# Dependence of the lattice parameter c of W2N3 (P6_3/mmc) on pressure

Target: lattice parameter c of W2N3 (P6_3/mmc) equal to 14.93 Å (tolerance 0.03 Å). Varied: pressure. Method: r2SCAN+D3(BJ), VASP. The data set contains runs at 0, 1.5, 3, 4.5 and 6 GPa and at no other settings.

Starting value: 15.39 Å at 0 GPa. The current value is too high. Since pressure usually shortens the lattice parameters, the next setting is 3 GPa, which gives 15.06 Å. The last two runs, joined by a straight line, give an estimate of 4.2 GPa. At 4.5 GPa, the nearest setting available, the result is 14.94 Å. This value meets the target within the tolerance, and the search is finished after three runs.